**Which of the crystals of 5 elements has the effective electron mass I want?**

The aim is a crystal with an effective electron mass of 0.35 mₑ, within 0.02 mₑ, chosen from 12 crystals of 5 elements. Candidates are calculated one by one with mBJ in VASP 6.6.1. The crystal structures had been relaxed beforehand with a different method, r2SCAN.

From earlier calculations I already know the band gap of each candidate:

```
candidate               band gap (eV)
Mg4Ga2Ag2Se7S (Pm)               2.77
HfIn4Si2GeO14 (Cm)               4.65
MgZn2GaInO6 (Pm)                 2.39
BaMgZrHfO6 (I-4)                 5.02
Ba2SrSn4PbO12 (I4/mmm)           2.50
BaSrZrSnO6 (I-4)                 5.18
ZnCdSiGeO6 (Pc)                  3.96
BaSr2Sn4PbO12 (I4/mmm)           2.66
Mg3CdSi2Ge2N8 (P1)               3.57
AlGaIn2S5O (Cm)                  1.66
KPH2SeO3 (Cm)                    5.94
AlIn3SbAsP2 (Cm)                 0.90
```

For crystals of 5 elements, I know from earlier results that the effective electron mass mostly rises with the band gap. Where I need a larger effective electron mass, I pick a candidate whose band gap is larger.

The first candidate is KPH2SeO3. It gives 0.87 mₑ.

Too high, then. I move to Mg3CdSi2Ge2N8, whose band gap is smaller at 3.57 eV, and get 0.34 mₑ.

The result lies within the tolerance of the target, which makes this the crystal I wanted.